Among 10 crystals that contain hafnium, which has a mean nearest-neighbour distance of 1.9041 Å, within 0.0300 Å? We calculate the mean nearest-neighbour distance for one candidate after another with PET-OMat-S in UPET. The mean atomic mass is already known for each candidate:

```
candidate,structure,mean atomic mass (u)
HfMo2Si2N5,R3m,50
HfSiO4,P-6m2,45
Zr2HfSiO8,I-42m,43
HfCo2,cubic Laves,99
Hf2TiMoC4,C2/m,69
HfNiGe2,Pmn2_1,96
Zr3HfO8,P-42m,48
Zr2Hf2CuAu,C2/m,133
HfMoN2,Imm2,76
Hf2WMoN4,P4mm,87
```

For crystals that contain hafnium, earlier results indicate that the mean nearest-neighbour distance is mostly larger where the mean atomic mass is higher. The choice of candidates follows this trend.

Start with Zr2Hf2CuAu. The result is 2.9103 Å. The value exceeds the target, so the choice moves to a lower mean atomic mass. Zr3HfO8 (48 u) gives 2.0696 Å. This result is too high. A crystal with a lower mean atomic mass is tried next. That is Zr2HfSiO8, with a mean atomic mass of 43 u. It gives 1.8995 Å. The search therefore ends with this crystal.